Screening crystals that contain nitrogen by their minimum direct gap

Our question is which of 8 crystals that contain nitrogen has a minimum direct gap equal to 1.50 eV, within a tolerance of 0.10 eV. We answer it by calculating one candidate at a time, with revPBE in FLEUR. The crystal structures used here had previously been relaxed with PBEsol. For every candidate the mean atomic mass is already known, as listed in the following table.

| candidate | mean atomic mass (u) |
|---|---|
| SrHfN2 (R-3m) | 74 |
| Y3Sc2InN6 (P3m1) | 46 |
| GaAlN2 (P4/mmm) | 31 |
| GaInN2 (R3m) | 53 |
| AlN (wurtzite) | 20 |
| Sc3InN4 (C2/m) | 38 |
| Si3N4 (Fd-3m) | 20 |
| Y3Sc2GaN6 (P3m1) | 43 |

Earlier results for crystals that contain nitrogen show that those with a higher mean atomic mass mostly have a smaller minimum direct gap. We use this trend to guide our choice.

For the first run we choose Y3Sc2GaN6, and obtain 0.95 eV. Since the value is too low, the next candidate should have a lower mean atomic mass. We take Sc3InN4 (38 u) and find 1.48 eV. Since the value lies within the tolerance, this is the crystal we set out to find. In total the search required two runs.